This page records a search among 8 crystals of space group I2_12_12_1 for a transverse speed of sound of 2.95 km/s (tolerance 0.04 km/s). Each candidate was calculated individually with MACE-MPA-0 as implemented in MACE. The mean atomic mass is available for all candidates and is tabulated here.

| candidate | mean atomic mass (u) |
|---|---|
| MgSiAsP | 39.6 |
| InBAsP | 57.9 |
| ZnSiSbAs | 72.5 |
| ZnSiSbP | 61.5 |
| MgGeAsP | 50.7 |
| GeSeS | 61.2 |
| AlAgSeS | 61.5 |
| GaAuAsCl | 94.3 |

Earlier results for crystals of space group I2_12_12_1 show that those with a higher mean atomic mass mostly have a lower transverse speed of sound. This tendency guides the choice of the next candidate. Starting with AlAgSeS, the result is 1.92 km/s. The value lies below the target. MgSiAsP, whose mean atomic mass is lower at 39.6 u, is therefore calculated next and gives 3.04 km/s. To lower the result, a candidate with a higher mean atomic mass is needed. InBAsP, at 57.9 u, gives 2.15 km/s. As the result falls short of the target, the search moves to a lower mean atomic mass. The next candidate, MgGeAsP (50.7 u), yields 2.48 km/s. No untried candidate has a mean atomic mass in the range from 39.6 u to 50.7 u, which is where the results so far and the guiding rule place the wanted crystal. The search therefore stops here. The nearest value obtained was 3.04 km/s, for MgSiAsP.